## Search over biaxial strain in the (0001) plane for a given volume per atom of Zn2GeSnO6 (R3)

The aim is to find the biaxial strain in the (0001) plane at which the volume per atom of Zn2GeSnO6 (R3) reaches 10.727 Å³, to within 0.020 Å³. This is answered with r2SCAN calculations in VASP. The set of permitted settings is limited to 0, +0.75, +1.5 and +2.25 %, and any run must use one of these.

The search begins at 0 %, where the value is 10.666 Å³. It is known that stretching a crystal usually gives it more volume. With the present value too low, the search therefore moves to +0.75 %, which returns 10.763 Å³. Between the adjacent settings 0 % and +0.75 % the result crosses 10.727 Å³, but neither result is within tolerance, so no available setting qualifies. The closest is +0.75 % (10.763 Å³). Interpolating linearly between them gives an estimate of about +0.47 %.